Target: a volume per atom of 9.61 Å³ for TiN (rock salt), to within 0.01 Å³, by varying the strain along [111] under uniaxial stress. Calculations were done with MEAM in LAMMPS. The settings open to us are limited to -2, -1, 0, +1 and +2 %.

The first run, at -2 %, gives 9.45 Å³. At this stage the value is too low. Given that stretching a crystal usually gives it more volume, the next setting is 0 %, at 9.54 Å³.

A straight line through the last two runs reaches the target at about +1.6 %. The nearest available setting is +2 %, which gives 9.64 Å³. Linearly, the target should lie near +1.4 %. The closest setting available is +1 %, and it gives 9.59 Å³. Neither +1 % nor +2 % gets within the tolerance of the target, although 9.61 Å³ lies between their results and the two settings are neighbours. The nearer is +1 %, giving 9.59 Å³. Interpolating linearly gives about +1.4 %.